**Strain along [001] under uniaxial stress and the mean nearest-neighbour distance of Ti2NiIrSi2 (P2_1/m)**

Task: find the strain along [001] under uniaxial stress at which Ti2NiIrSi2 (P2_1/m) has a mean nearest-neighbour distance of 2.426 Å (tolerance 0.001 Å). Method: r2SCAN, in the unnamed plane-wave code. Only the settings -1.5, -0.75, 0, +0.75 and +1.5 % are available for calculation.

Run 1 (0 %): 2.418 Å. Result so far: too low. Known relation: stretching a crystal usually moves its atoms apart. Next setting accordingly: +0.75 %. Value: 2.422 Å.

Estimate (straight line, last two runs): +1.50 %. Available setting closest to it: +1.5 %, with 2.426 Å. This is close enough to the target, and the search ends here after three runs.

The runs, in order of execution:

| strain (%) | mean nearest-neighbour distance (Å) |
|---|---|
| 0 | 2.418 |
| 0.75 | 2.422 |
| 1.5 | 2.426 |